A target mean nearest-neighbour distance sought across crystals of space group P-6m2 that contain oxygen

Calculations with LAK in VASP are used to find, among 10 crystals of space group P-6m2 that contain oxygen, one whose mean nearest-neighbour distance equals 2.245 Å within 0.010 Å. One candidate is calculated at a time.

The following table gives the known mean atomic mass for all candidates.

| candidate | mean atomic mass (u) |
|---|---|
| SrPt2PbO6 | 78 |
| LuSc2AlO6 | 39 |
| SrHf2PbO6 | 75 |
| In2CdGeO6 | 51 |
| SiGeO4 | 27 |
| SrTi2PbO6 | 49 |
| SrSn2PbO6 | 63 |
| KSrGeO3F | 38 |
| KBaGeO3F | 45 |
| KCdGeO3F | 42 |

The choice of candidate is guided by earlier results for crystals of space group P-6m2 that contain oxygen: where the mean atomic mass is higher, the mean nearest-neighbour distance is mostly larger as well.

SrTi2PbO6 is taken first. Its mean nearest-neighbour distance comes out as 2.141 Å. Since the result is below target, In2CdGeO6 is chosen for its higher mean atomic mass of 51 u. It gives 2.003 Å. Against the guiding tendency, the value for In2CdGeO6 is further from the target. The search continues, taking this into account, since the mean atomic mass is not decisive on its own. Since the result is below target, SrHf2PbO6 is chosen for its higher mean atomic mass of 75 u. It gives 2.240 Å. The search therefore ends with this crystal, having required three runs in total.